# Finding the biaxial strain in the (111) plane that gives OsGe (P2_13) the wanted density

Here we search for the biaxial strain in the (111) plane that gives OsGe (P2_13) a density of 15.17 g/cm³, within 0.03 g/cm³. Each run is a calculation with PBEsol in the unnamed plane-wave code. We can only run the calculations at the following settings: -0.8, 0, +0.8 and +1.6 %. Values in between are not available.

Our first run is at 0 %. It gives 15.00 g/cm³. Our result is too low, so we need to move the setting. We know that stretching a crystal usually lowers its density. That points us to -0.8 %, which gives 15.17 g/cm³. Good, that lies within the tolerance of the target value. The search ends here.